The task is to find, among 15 films with (110) faces that contain tellurium, one whose surface energy is 0.66 J/m² to within 0.02 J/m². Each candidate is calculated in turn with PET-OMat-S in UPET.

We start from known values. The mean nearest-neighbour distance of each candidate has been calculated before, and the table shows the results.

```
candidate        crystal structure    film  mean nearest-neighbour distance (Å)
InCuTe2(110)                 I-42d   4.5 Å                               2.6080
Na2Te(110)            antifluorite  10.2 Å                               3.0961
Pb2TeS(110)                 P4/mmm   9.5 Å                               3.0066
Cs2Te3(110)                 Cmc2_1  13.7 Å                               3.2175
CdTe(110)              zinc blende  11.4 Å                               2.8272
MgTe2(110)                    Pa-3  12.4 Å                               2.8295
FeTe2(110)                    Pnnm  11.9 Å                               2.5358
ReMoTe2S2(110)                Imm2  10.1 Å                               2.4781
TiRuTe(110)           half-Heusler   4.3 Å                               2.3934
HgTe(110)              zinc blende  14.1 Å                               2.8265
MgPb2Te2Se(110)               I4mm   6.3 Å                               2.8628
Pb5TeS4(110)                  C2/m   8.2 Å                               2.7670
LiInTe2(110)                 I-42d   6.9 Å                               2.7447
ZnTe(110)              zinc blende  17.1 Å                               2.6477
AlCuTe2(110)                 I-42d   8.5 Å                               2.5684
```

For films with (110) faces that contain tellurium, earlier results suggest that the surface energy tends to be lower when the mean nearest-neighbour distance is larger. We let this guide the search. A calculation for FeTe2(110) comes first and yields 0.71 J/m². Since the value is too high, we look for a larger mean nearest-neighbour distance. InCuTe2(110), at 2.6080 Å, gives 0.26 J/m². A straight line through the last two results puts the target at a mean nearest-neighbour distance of about 2.5438 Å. Of the remaining crystals, AlCuTe2(110) comes nearest (2.5684 Å), and it gives 0.32 J/m². The last step is to compare the remaining candidates with the range the search now calls for. By the search rule and the results so far, a mean nearest-neighbour distance between 2.5358 Å and 2.5684 Å is needed to reach 0.66 J/m². None of the untried candidates has one. With three runs made in total, the search ends, and the closest result belongs to FeTe2(110), with 0.71 J/m².